The task is to find which of 14 crystals of three elements has a refractive index at 589 nm with excitons of 2.46, within 0.03. The refractive index at 589 nm with excitons is calculated for one candidate at a time, with G0W0+BSE in VASP. Before these calculations, the structures were relaxed with r2SCAN, which is not the method used for the values themselves. We begin from the energies of the first bright exciton obtained in earlier calculations, shown for each candidate in the table that follows.

| candidate | first bright exciton (eV) |
|---|---|
| SbNO (Cc) | 2.67 |
| Ti3GeO8 (P-4m2) | 4.82 |
| CaWO4 (I4_1/a) | 4.98 |
| ZrSiO4 (I4_1/amd) | 6.80 |
| BaWO4 (I4_1/a) | 5.25 |
| HfZnO3 (R-3) | 5.55 |
| Ta3NbO10 (P1) | 4.06 |
| ZrSnS4 (I-4) | 2.85 |
| LiYS2 (I-42d) | 4.34 |
| TiZnO3 (R-3) | 4.88 |
| MgTa2O6 (C2/m) | 5.27 |
| RbReO4 (I4_1/a) | 4.42 |
| BaCN2 (R-3m) | 4.95 |
| CdTiO3 (R3c) | 3.94 |

Earlier results for crystals of three elements show that those with a higher energy of the first bright exciton mostly have a lower refractive index at 589 nm with excitons, and we use this to guide the choice of the next candidate.

We start with ZrSiO4 and obtain a refractive index at 589 nm with excitons of 1.99.

Since the result is below the target, we turn to a crystal with a lower energy of the first bright exciton, namely TiZnO3 (4.88 eV). It gives 2.24.

On a straight line through the last two points, the target corresponds to an energy of the first bright exciton of about 3.19 eV. We therefore take ZrSnS4, whose energy of the first bright exciton of 2.85 eV is the closest left, and obtain 2.45.

This is the crystal we were looking for, so the search ends here after three runs.